# Selecting among films with (110) faces that contain nitrogen by surface energy

This section records a search among 13 films with (110) faces that contain nitrogen for one with a surface energy of 2.120 J/m², with a tolerance of 0.090 J/m². Candidates are calculated one after another with LDA using VASP 6.6.1. The table below gives the mean nearest-neighbour distance of each candidate, taken from earlier calculations.

\begin{tabular}{lrrr}
\hline
candidate & crystal structure & film & mean nearest-neighbour distance (Å) \\
\hline
ZrN(110) & rock salt & 6.4 Å & 2.154 \\
HfTiN2(110) & P4/mmm & 6.5 Å & 2.107 \\
LuYN2(110) & P4/mmm & 9.5 Å & 2.283 \\
Si2N2O(110) & Cmc2\_1 & 18.7 Å & 1.655 \\
ScInN2(110) & P4/mmm & 11.3 Å & 2.214 \\
LaLuN2(110) & P4/mmm & 7.5 Å & 2.348 \\
TiN(110) & rock salt & 7.4 Å & 2.000 \\
InAlN2(110) & I-42d & 4.9 Å & 1.875 \\
LiSi2N3(110) & Cmc2\_1 & 13.7 Å & 1.741 \\
ScAlN2(110) & P4/mmm & 6.4 Å & 2.049 \\
CuAsN2(110) & I-42d & 6.4 Å & 1.820 \\
BN(110) & zinc blende & 5.1 Å & 1.473 \\
HfTi2N2O(110) & I4mm & 6.5 Å & 2.054 \\
\hline
\end{tabular}

In earlier results for films with (110) faces that contain nitrogen, a lower surface energy was mostly found where the mean nearest-neighbour distance was larger. This relation, limited to films with (110) faces that contain nitrogen, is used to select candidates.

The first candidate is BN(110), with a surface energy of 3.382 J/m².

Too high, so the search moves to a larger mean nearest-neighbour distance. CuAsN2(110), at 1.820 Å, yields 1.122 J/m².

A straight line through the last two results puts the target at a mean nearest-neighbour distance of about 1.667 Å. Of the candidates left, Si2N2O(110) comes closest (1.655 Å), and it gives 2.112 J/m².

The crystal sought has therefore been found, after three runs.